Selecting a crystal by transverse speed of sound from among crystals that contain copper

Which of the 14 crystals that contain copper has a transverse speed of sound of 1.59 km/s, to within 0.05 km/s? The transverse speed of sound is calculated for one candidate at a time with EAM in LAMMPS. Below, the candidates are listed together with their mean atomic mass, which is known beforehand.

```
candidate         mean atomic mass (u)
NiCu2Au (P2/m)                      96
Co3NiCu4 (Pm)                       61
Ni5Cu3 (R-3m)                       61
CuAg (R-3m)                         86
Co3Cu (C2/m)                        60
AlCuAg2 (C2/c)                      77
Cu2AgPt (P2)                       108
Fe2CoCu (P2/m)                      59
Cu4AgPt (Cm)                        93
Ni2Cu5 (C2/m)                       62
Al2Cu4Pt (R3m)                      72
Cu3Au5 (I4/mmm)                    147
TiCuW (P4/nmm)                      98
ZrCu2Pd (P4/mmm)                    81
```

For crystals that contain copper, earlier calculations indicate that a lower transverse speed of sound mostly accompanies a higher mean atomic mass. The candidates are ranked accordingly. For the first candidate, Ni2Cu5, the result is 2.57 km/s. Since the value is too high, Cu2AgPt is tried next because of its higher mean atomic mass of 108 u. Its result is 1.85 km/s. Too high. The next choice is Cu3Au5, whose mean atomic mass of 147 u is higher, and it yields 1.62 km/s. With this result inside the tolerance, the crystal sought has been found.